The aim is to find which of 10 crystals that contain hafnium has a maximum zone-centre phonon frequency without LO shift of 383.38 cm⁻¹, within 20.00 cm⁻¹. The maximum zone-centre phonon frequency without LO shift is calculated for one candidate at a time with PBEsol in VASP 6.6.1.

Values of mean nearest-neighbour distance from earlier calculations are available for all candidates and are given below.

| candidate | structure | mean nearest-neighbour distance (Å) |
|---|---|---|
| Hf3Ti2C5 | Immm | 2.2124 |
| Hf2TaC2N | P-3m1 | 2.2477 |
| HfSiO4 | I4_1/a | 1.7370 |
| ZrHf2TiN4 | I-4m2 | 2.2116 |
| ZrHf3O8 | P-43m | 2.0872 |
| Hf3Ge3N8 | R-3m | 1.9711 |
| HfSiN2O | Cc | 1.7255 |
| HfS2 | Pca2_1 | 2.5003 |
| Zr3HfS8 | P-43m | 2.5202 |
| Hf2TiN3 | P-3m1 | 2.1910 |

Among crystals that contain hafnium, earlier calculations indicate that those with a larger mean nearest-neighbour distance generally have a lower maximum zone-centre phonon frequency without LO shift, and the selection was made on this basis.

For the first candidate, Hf2TaC2N, the maximum zone-centre phonon frequency without LO shift comes out as 657.00 cm⁻¹.

Since the result is too high, Zr3HfS8 is chosen next for its larger mean nearest-neighbour distance of 2.5202 Å. Its calculated value is 381.29 cm⁻¹.

This crystal is therefore the one sought.